### Finding the pressure at which Ca2ZrSnO6 (P4/mmm) attains a chosen minimum direct gap

I sought the pressure at which the minimum direct gap of Ca2ZrSnO6 (P4/mmm) reaches 3.16 eV within 0.03 eV, using PBE calculations in GPAW 26.7.0. Calculations can be carried out only at the following settings: 0, 2.5, 5, 7.5 and 10 GPa.

I began at 0 GPa and obtained 3.01 eV.

My first run, at an end of the range of settings, fell short of the target. With every remaining setting on one side of it, I continued with 2.5 GPa and obtained 3.15 eV.

With this value inside the tolerance, I stopped the search after two runs in total.